Worked example: which pressure yields the wanted lattice parameter c for ZrTaGe2 (Pmm2)

Problem: at which pressure does the lattice parameter c of ZrTaGe2 (Pmm2) reach 5.1923 Å, within 0.0060 Å? We answer this with calculations using LDA in GPAW 26.7.0. The allowed settings are 0, 2.5, 5 and 10 GPa, and no others.

At 0 GPa, the calculation gives 5.3121 Å. The value so far is too high. We know that pressure usually shortens the lattice parameters. This tells us which side to search. The next setting is 5 GPa, and it gives 5.2492 Å. From the last two points, a straight line predicts the target at roughly 9.5 GPa. We choose 10 GPa, which is closest. The result is 5.1928 Å. The result agrees with the target 5.1923 Å within the tolerance. We stop after three runs.